Calculations with PBE+D3(BJ) in VASP were made one candidate at a time to find which of 11 crystals that contain niobium had a formation energy of -1.004 eV/atom, with a tolerance of 0.030 eV/atom.

Values of the mean nearest-neighbour distance, known for each candidate from earlier work, are given in the table below.

| candidate | structure | mean nearest-neighbour distance (Å) |
|---|---|---|
| NbVSe2S2 | P-6m2 | 2.4764 |
| NbW2MoS8 | P-6m2 | 2.4188 |
| Nb2W2Se7S | P3m1 | 2.5433 |
| TaNb3O8 | P2/m | 2.0401 |
| NbWSe3S | P3m1 | 2.5223 |
| Nb2Mo2TeSe7 | Pm | 2.5714 |
| NbWTe4 | Pmn2_1 | 2.7576 |
| NbReTe2Se2 | P3m1 | 2.6176 |
| TaNbSe2S2 | P3m1 | 2.5301 |
| TaNb3Br4N4 | P3m1 | 2.2542 |
| NbInSe2S2 | P3m1 | 2.5785 |

In choosing among the candidates, use was made of earlier results for crystals that contain niobium: those with a larger mean nearest-neighbour distance had mostly shown a higher formation energy.

A first calculation, for Nb2Mo2TeSe7, gave a formation energy of -0.692 eV/atom.

Too high a value led to NbVSe2S2, whose mean nearest-neighbour distance of 2.4764 Å was smaller. The calculation gave -0.874 eV/atom.

A linear estimate from the last two results placed the target near a mean nearest-neighbour distance of 2.4085 Å. The closest remaining candidate was NbW2MoS8, with 2.4188 Å, which gave -1.006 eV/atom.

This crystal matched the target, and the search was complete after three runs.